# How to tune the density of AlRu (CsCl type) through the biaxial strain in the (111) plane

Here we search for the biaxial strain in the (111) plane that gives AlRu (CsCl type) a density of 7.92 g/cm³, to within 0.01 g/cm³. The calculations are done with PET-MAD-S 1.6, using UPET. Before we look for an answer, keep in mind that calculations can only be run at a fixed set of settings, namely -0.5, 0, +0.5 and +1 %.

The search starts at −0.5 %, where the result is 8.09 g/cm³. At this point the result is too high. Here a basic fact helps us: stretching a crystal usually lowers its density. Following it, we choose +0.5 % for the next run and obtain 7.98 g/cm³. The last two runs define a straight line, and that line reaches the target near +1.05 %. The closest setting on offer is +1 %. It gives 7.92 g/cm³. This is within the tolerance, so we stop. In total the search needed three runs.